The target is a volume per atom of 19.6 Å³ for AlP (wurtzite), within 0.1 Å³. To find the biaxial strain in the (11-20) plane that gives it, runs with r2SCAN in VASP were made. At present, runs can be set up at -3.6, -2.4, -1.2 and 0 % only.

The first run, at 0 %, gives 20.5 Å³. It is known that stretching a crystal usually gives it more volume. As the current value is too high, the next setting is -1.2 %, and it gives 20.2 Å³.

The last two runs, joined by a straight line, point to about -3.6 %. Taking the nearest setting, -3.6 %, gives 19.6 Å³. That is close enough to 19.6 Å³, so the search stops after three runs.